We vary the pressure for NiSi3P4 (I-42m). The goal is a minimum optical phonon frequency of 132.3 cm⁻¹, within 0.6 cm⁻¹. The calculations use PBE in CP2K 2026.2. The calculations can be done only at 0, 2, 4 and 6 GPa.

We begin with 0 GPa. This gives 143.7 cm⁻¹. The first run sits at one end of the available settings. Its value is too high. Settings on one side remain to be tried. Next comes 4 GPa, with a result of 136.4 cm⁻¹. A linear estimate from the last two runs points to about 6.2 GPa. We take the nearest setting, 6 GPa. The result is 131.9 cm⁻¹. The tolerance is met. The search took three runs in total.

Every run from this section appears in the following table. The rows follow the order of the runs.

```
pressure (GPa)  min. optical phonon at Γ (cm⁻¹)
0                                         143.7
4                                         136.4
6                                         131.9
```